We look for the strain along [110] under uniaxial stress at which CuCl (zinc blende) has a volume per atom of 20.09 Å³, within 0.01 Å³. The runs use PBE in VASP. Calculations exist for 0, +1.5, +3 and +4.5 % and for no other settings.

A first calculation at +4.5 % returns 20.14 Å³.

So far the result is too high. We know that stretching a crystal usually gives it more volume. This points to +3 %, which gives 20.09 Å³.

This is within the tolerance, so the search ends.